Target: a lattice parameter c of 5.458 Å for SiGe (Pmma), within 0.006 Å. Setting varied: pressure. Method: SevenNet-l3i5 in SevenNet 0.13.0. Values are available at 0, 1.5, 3 and 6 GPa. Other settings have no entries.

First run: at 0 GPa, 5.585 Å. Because pressure usually shortens the lattice parameters, a value that is too high calls for a move to 1.5 GPa. The run with 1.5 GPa gives 5.549 Å.

The last two runs give a linear estimate of about 5.3 GPa. The next run is at 6 GPa, the nearest available setting. It gives 5.461 Å. The result is within the tolerance, so no further run is needed.